### Matching a set band gap for CrPb2O5 (C2/m) by varying the strain along [100] under uniaxial stress

At which strain along [100] under uniaxial stress does the band gap of CrPb2O5 (C2/m) come to 1.669 eV, within 0.007 eV? Calculations with PBEsol, run in Quantum ESPRESSO, are used to find out. Calculations are available only at -0.8, 0, +0.8 and +1.6 %.

A first run at 0 % yields 1.581 eV.

The result falls short of the target, and a second point is needed to see which way to go. At +0.8 % the value is 1.624 eV.

On a linear estimate from the two latest runs, the target lies near +1.64 %. The nearest setting is +1.6 %, giving 1.667 eV.

As this is within the tolerance around the target, the search ends.

Each calculation mentioned above appears in the following table, ordered as it was run.

| strain (%) | band gap (eV) |
|---|---|
| 0 | 1.581 |
| 0.8 | 1.624 |
| 1.6 | 1.667 |